Finding a target maximum zone-centre phonon frequency without LO shift within crystals of three elements

Which of 15 crystals of three elements has a maximum zone-centre phonon frequency without LO shift of 597 cm⁻¹, within 20 cm⁻¹? I calculate the maximum zone-centre phonon frequency without LO shift with PBE in GPAW, one candidate at a time.

The table gives the volume per atom of each candidate, taken from earlier calculations.

```
candidate,volume per atom (Å³)
LiInSn (half-Heusler),26.0
Pb3SeS2 (P-3m1),27.9
LiGaSe2 (R3m),24.2
AlInO3 (R-3c),10.3
CdPbTe2 (I4/mcm),30.6
V2RuRe (Heusler),13.8
Ag2SeBr6 (Fm-3m),29.6
Tl2PdCl4 (P4/mmm),32.3
Sr2NCl (R-3m),23.6
MgSnN2 (R3m),14.4
Al2CoRh (P4/mmm),12.7
TaNbAl6 (C2/m),16.0
Zn2SeS (P-4m2),21.8
Ru4SiGe3 (R3),14.3
CdPbS2 (P4/mmm),23.9
```

Among crystals of three elements, those with a larger volume per atom have mostly shown a lower maximum zone-centre phonon frequency without LO shift in earlier results. I relied on this when selecting candidates.

I start with AlInO3, whose maximum zone-centre phonon frequency without LO shift comes out at 681 cm⁻¹. Since the value is above the target, I choose V2RuRe, whose volume per atom is larger at 13.8 Å³. Its result is 241 cm⁻¹. A linear estimate gives a volume per atom of about 11.0 Å³. The nearest remaining candidate is Al2CoRh with 12.7 Å³, and its result is 412 cm⁻¹. I am ending the search without a match. From the results so far and the rule that guided the search, the crystal I want should have a volume per atom between 10.3 Å³ and 12.7 Å³, but none of the untried candidates falls in that range. The closest result was that of AlInO3, at 681 cm⁻¹.